For H5C9SClO (P-1), the minimum direct gap should reach 1.99 eV, within 0.01 eV. The task is to find the pressure at which this happens. Each run is an HSE06+D3 calculation in VASP. We were limited to runs at 0, 1, 2, 3 and 4 GPa.

A first run is made at 0 GPa. It gives 2.08 eV. A value above the target at the end of the range leaves only one direction open. The run with 2 GPa comes next and gives 1.95 eV. The last two runs define a straight line. This line reaches the target at roughly 1.4 GPa. The run at the nearest setting, 1 GPa, gives 2.01 eV. The settings 1 GPa and 2 GPa are neighbours. The target of 1.99 eV lies between their results. Neither result is within the tolerance. The closest one is 1 GPa, with 2.01 eV. A straight line between the two results reaches the target at about 1.3 GPa.